Search over biaxial strain in its plane for NbW2S6 (single layer): the film height should come to 3.085 Å within 0.005 Å. Calculations: PBEsol, VASP 6.6.1. The available settings are -2, -1, 0, +1 and +2 %, and no runs can be made at other values.

First run at 0 %: 3.129 Å.
This is too high, but one point gives no direction. Trying +2 %, which gives 3.083 Å.
That lies close enough to the target of 3.085 Å, and the search stops here after two runs.